**Determination of the biaxial strain in the (0001) plane required for a target minimum direct gap in Cd2HgF6 (P-3m1)**

For Cd2HgF6 (P-3m1), the biaxial strain in the (0001) plane required to bring the minimum direct gap to 4.03 eV, within 0.01 eV, was established by a series of HSE06@PBE calculations with GPAW. The crystal structures had been relaxed beforehand with r2SCAN. Runs can be performed only at the settings -3, -1.5, 0, +1.5 and +3 %, and no intermediate values are accessible.

The search was started at 0 %, where 3.91 eV was found. The value was too low. To establish the direction of the change, a further run was carried out at -3 %, which gave 3.82 eV. A linear estimate based on the last two results places the target near +4.0 %. The closest available setting is +3 %, at which 4.02 eV was obtained. The deviation from the target of 4.03 eV is smaller than the tolerance, and the search was stopped at this point.